Finding the thickness of a film with (11-20) faces that gives CdTe (wurtzite) a chosen ionisation energy

Using PBE0@PBE in GPAW 26.7.0, I searched for the thickness of a film with (11-20) faces at which CdTe (wurtzite) has an ionisation energy of 6.24 eV, with a tolerance of 0.01 eV. All structures had first been relaxed with r2SCAN, and these relaxed structures were then used for the calculations. For this part of the report, the only settings that could be modelled were 6.9, 9.2, 11.5 and 13.8 Å.

Starting at 6.9 Å gives a value of 6.30 eV. The first run used the setting at one end of the available range, and the value it gave was too high. This meant that only the settings on one side of it were left to try, so the next run used 11.5 Å, which gave 6.18 eV. Since the target falls between the values at 6.9 Å and 11.5 Å, I tried 9.2 Å, which lies between them, and it gives 6.24 eV. This is within the tolerance, so the search ended here.